The task: find, among 8 point defects in crystals that contain molybdenum, one with a change in volume per atom of -2.51 %, to within 0.09 %. Each candidate is calculated separately with MACE-MPA-0+D3(BJ) in MACE. The table lists the distance to the site's neighbours for each candidate. These values come from earlier calculations.

\begin{tabular}{lrrr}
\hline
candidate & crystal structure & defect & mean distance to neighbours (Å) \\
\hline
Mo4SeS7 & Pm & 14.3\% As & 2.5383 \\
MoS2 & P6\_3/mmc & Sb-doped, cell of 24 atoms & 2.5264 \\
WMo3Se4S4 & P3m1 & 25\% P & 2.4145 \\
WMoTeS3 & P3m1 & Nb-doped, −1.5\% biaxial strain in the (0001) plane, cell of 24 atoms & 2.5959 \\
Mo4TeSe5S2 & P3m1 & P-doped, cell of 36 atoms & 2.3964 \\
WMo3Se2S6 & Pmm2 & Br-doped, cell of 24 atoms & 2.6242 \\
W2Mo2TeSe7 & P3m1 & In-doped, cell of 36 atoms & 2.7146 \\
Mo4Se5S3 & P3m1 & P-doped, cell of 36 atoms & 2.3987 \\
\hline
\end{tabular}

Among point defects in crystals that contain molybdenum, earlier results link distance to the site's neighbours and change in volume per atom: those with a larger distance to the site's neighbours mostly have a larger change in volume per atom. This helps us pick.

For In-doped W2Mo2TeSe7, the first candidate, the change in volume per atom is 0.93 %.

Since the result is too high, we choose a crystal with a smaller distance to the site's neighbours. This is WMo3Se4S4 with 25% P, at 2.4145 Å. Its result is -2.54 %.

So this is the crystal we were looking for.